**Selecting among crystals of space group R3m by maximum zone-centre phonon frequency without LO shift**

Which of 13 crystals of space group R3m has a maximum zone-centre phonon frequency without LO shift of 333.27 cm⁻¹, within 20.00 cm⁻¹? To answer this, the candidates are calculated one at a time with PET-MAD-S 1.6 in UPET. Earlier calculations give the bulk modulus for every candidate. They are listed below.

```
candidate,bulk modulus (GPa)
GaBSbAs,80.9
HfTa2MoC4,255.9
Si7Pb3,62.4
Al7Sb6As,52.9
Cd3HgTe3Se,40.0
B5PN4,292.7
Si5Sn3,64.1
Zn4CdSe2S3,65.1
AlIn4As4P,60.3
BaHfNCl,63.4
ZnSiBi2,42.3
Si6GePb3,59.8
GeSnTeSe,27.1
```

Earlier results for crystals of space group R3m show that those with a higher bulk modulus mostly have a higher maximum zone-centre phonon frequency without LO shift. This guides the choice. The first calculation is for BaHfNCl. Its maximum zone-centre phonon frequency without LO shift is 487.63 cm⁻¹. Since this is too high, GeSnTeSe is chosen next. Its bulk modulus, 27.1 GPa, is lower. It gives 177.32 cm⁻¹. By a linear estimate, the target needs a bulk modulus of about 45.3 GPa. Among the remaining crystals, ZnSiBi2 is closest (42.3 GPa). It gives 329.05 cm⁻¹. This crystal fits. Three runs were made in all.